### Memo: which of the crystals of three elements meets the wanted formation energy

Goal: among 10 crystals of three elements, find one with a formation energy of −1.094 eV/atom within 0.060 eV/atom. The formation energy is computed with WC in SIESTA for one candidate after another.

For each candidate, the mean nearest-neighbour distance is known from earlier calculations:

```
candidate     structure  mean nearest-neighbour distance (Å)
NbFeSb     half-Heusler                               2.5633
Sn3Te2Se         I4/mmm                               3.0584
CdCuS2             C2/m                               2.3846
HfMo3N4            P2/m                               2.1812
Sr2Pt3O8           R-3m                               2.0898
NiCuSn2            Pnnm                               2.5626
ScVSi2           Pmn2_1                               2.4782
GaAlAs2          Pmc2_1                               2.4671
Sr3V2O8            R-3m                               1.8879
BaYMg4            P-6m2                               3.2186
```

For crystals of three elements, earlier results link a larger mean nearest-neighbour distance to a higher formation energy in most cases. That guided which candidate I took.

The first calculation, for GaAlAs2, gives a formation energy of −0.390 eV/atom. That is too high, so the next candidate should have a smaller mean nearest-neighbour distance. I chose HfMo3N4, whose mean nearest-neighbour distance is 2.1812 Å. It gives −1.063 eV/atom. That is within tolerance of the target, so this is the crystal the search was for.